## Target mean nearest-neighbour distance for Zr2HfS6 (P-3m1) and the biaxial strain in the (0001) plane that gets there

This search looks for the biaxial strain in the (0001) plane giving Zr2HfS6 (P-3m1) a mean nearest-neighbour distance of 2.547 Å, with a tolerance of 0.004 Å. Each run is a PET-OMat-S+D3(BJ) calculation in UPET 0.3.1. Worth bearing in mind that runs are limited to -4.5, -3, -1.5 and 0 %.

First run at -4.5 %: 2.608 Å. As the opening run used the end-most setting and the result was too high, the search can only go one way from here. -3 % gave 2.567 Å. The last step went the right way but not far enough, so the next run is at -1.5 %, further on. It gives 2.546 Å. That is within the tolerance of the target, so the search stops here after three runs. If one interpolates between the runs, the setting for exactly 2.547 Å comes out near -1.57 %.